Setting the maximum atomic spin moment of NbVC2 (P-6m2) through the choice of biaxial strain in the (0001) plane

Task: find the biaxial strain in the (0001) plane at which NbVC2 (P-6m2) has a maximum atomic spin moment of 0.300 μB ± 0.020 μB, using AM05 in VASP. Structures were relaxed beforehand with PBE. Calculations are limited to the settings -4.5, -3, -1.5 and 0 %.

Starting point: -3 %, giving 0.001 μB. The value falls short of the target. To find the direction, a second run is made at -4.5 %. It gives 0.000 μB. That moved away from the target. We switch to the other side, -1.5 %, and get 0.302 μB. That meets the target 0.300 μB within the tolerance. Search complete after three runs. Between the runs, interpolation gives about -1.51 % for a value of exactly 0.300 μB.